For YScAlN3 (Imm2), runs with PBE+SOC in SIESTA 5.4.2 were used to locate the biaxial strain in the (010) plane that gives a minimum direct gap of 1.10 eV ± 0.01 eV. The crystal structures were relaxed beforehand with PBEsol. Results exist for the settings -3, -2, -1 and 0 % only. Intermediate settings were not computed.

The search begins at 0 %, where the result is 1.07 eV.
A value that is too low at the outermost setting leaves only one direction open. This was the outcome of the first run, and the search continued with -2 %, which gave 1.16 eV.
A straight line through the last two runs reaches the target at about -0.7 %. The nearest available setting is -1 %, which gives 1.12 eV.
For this entry no available setting is accepted. The target, 1.10 eV, falls between the results at -1 % and 0 %, two neighbouring settings, and neither is within the tolerance. The closest value, 1.12 eV, comes from -1 %. On a straight line between the two results the target corresponds to about -0.6 %.